# The biaxial strain in the (001) plane at which InS (Pnnm) reaches a given volume per atom

The task here is to find the biaxial strain in the (001) plane at which the volume per atom of InS (Pnnm) comes to 22.79 Å³, within 0.04 Å³. We answer it by calculation with PBEsol in the unnamed plane-wave code. Only a discrete set of settings can be examined here, namely -2.25, -1.5, -0.75 and 0 %.

At 0 %, the starting point, the result is 23.04 Å³.
The value so far is too high. Since stretching a crystal usually gives it more volume, the next setting lies on the side that corrects this, and it is -1.5 %. It gives 22.54 Å³.
The last two runs, joined by a straight line, point to roughly -0.75 %. At -0.75 %, the nearest available setting, the result is 22.79 Å³.
This lies within the tolerance of the target, so the search ends after three runs.